**Screening crystals of three elements for a target mean nearest-neighbour distance**

Among 14 crystals of three elements, one with a mean nearest-neighbour distance of 2.031 Å to within 0.040 Å is sought. Candidates are calculated one after another, using PBE in CP2K. Known values of the mean atomic mass are available for all candidates and are given in the following table.

| candidate | structure | mean atomic mass (u) |
|---|---|---|
| Si3Ge4Sn3 | R3m | 73 |
| LiAgF2 | Pmn2_1 | 38 |
| HgAl2Se4 | I-4 | 81 |
| CsAg3O2 | P-3m1 | 81 |
| HfSnC2 | P-4m2 | 80 |
| SnPb3S4 | Cmmm | 109 |
| YScN2 | R-3m | 40 |
| TaNb3N4 | Pm | 64 |
| GaAlSb2 | P3m1 | 85 |
| CrIn2O6 | P-31m | 42 |
| MnFePd | P3m1 | 72 |
| Ga2PN | P-4m2 | 46 |
| PtIr3Ge4 | Pm | 133 |
| GeSb2Te4 | R-3m | 118 |

Within crystals of three elements, earlier results associate a higher mean atomic mass mostly with a larger mean nearest-neighbour distance, which guides the choice.

The search begins with Si3Ge4Sn3, which gives 2.542 Å. This is above the target, so a crystal with a lower mean atomic mass is taken next: LiAgF2, with a mean atomic mass of 38 u. It gives 1.995 Å. This meets the target: LiAgF2 gives 1.995 Å, after two runs.